**Finding the biaxial strain in the (001) plane at which Cs2LiVO4 (Cmc2_1) reaches a wanted strain normal to the plane**

Question: for which biaxial strain in the (001) plane is the strain normal to the plane of Cs2LiVO4 (Cmc2_1) equal to 0.6 %, within 0.1 %? I settle it with calculations at the PBEsol level in VASP. Only the following settings can be computed: -2, -1, +1 and +2 %.

At +2 % I obtain -1.0 %. So far the value is too low. From physics, a crystal that is stretched in a plane usually gets thinner across it. I therefore continue with +1 %, and the result is -0.5 %.

I draw a straight line through the last two results. It meets the target near -1.2 %, so I run at -1 %, the closest setting, and get 0.6 %. This satisfies the tolerance, so no further run is needed.